Finding a crystal with a given minimum direct gap among crystals that contain hydrogen

The question is which of 12 crystals that contain hydrogen has a minimum direct gap of 6.0 eV within 0.1 eV. To answer it, we calculate the minimum direct gap with HSE06@PBE in GPAW, taking the candidates one by one. The starting point for these calculations was a set of structures already relaxed with PBEsol. For each candidate the mean atomic mass is already known, as the following table shows.

| candidate | structure | mean atomic mass (u) |
|---|---|---|
| CsH | rock salt | 67.0 |
| Na2TeH2O | Pm | 31.9 |
| Ca2MgAs2H4O10 | P-1 | 22.0 |
| Ca2MgSb2H4O10 | P-1 | 26.9 |
| Na2PdH4 | I4/mmm | 22.3 |
| LaH2F | P4/mmm | 40.0 |
| AlHO2 | Pnma | 15.0 |
| LiH | P6_3/mmc | 4.0 |
| YH3O3 | P6_3 | 20.0 |
| PtH4 | I4_1md | 39.8 |
| Na3AuH4O4 | Cm | 27.8 |
| Li2PtH4 | I4/mmm | 30.4 |

Earlier results for crystals that contain hydrogen show that those with a higher mean atomic mass mostly have a smaller minimum direct gap, and this guides our choice among the candidates.

The first candidate is AlHO2, and the calculation gives a minimum direct gap of 7.9 eV.

This is too high, so a crystal with a higher mean atomic mass is chosen next: Na2TeH2O, with a mean atomic mass of 31.9 u. It gives 2.5 eV.

The straight line through the two most recent results reaches the target at a mean atomic mass of about 20.9 u. Choosing the nearest remaining crystal, YH3O3 with 20.0 u, we find 6.0 eV.

That falls within the tolerance, so the search ends here with this crystal after three runs.